The aim was to find the biaxial strain in the (0001) plane for which the mean nearest-neighbour distance of LiRh (WC type) equals 2.5970 Å within 0.0040 Å. All runs used SevenNet-l3i5 in SevenNet 0.13.0. Calculations are available only at the following settings: -3, -2, -1 and 0 %.

The search started at -1 % with a result of 2.6494 Å. Because stretching a crystal usually moves its atoms apart, a value that is too high indicates on which side the target lies. The next run was therefore made at -3 % and yielded 2.5958 Å. This lies within the tolerance of the target value, and the search therefore stops here. Interpolated between the runs, exactly 2.5970 Å would be attained at roughly -2.96 %.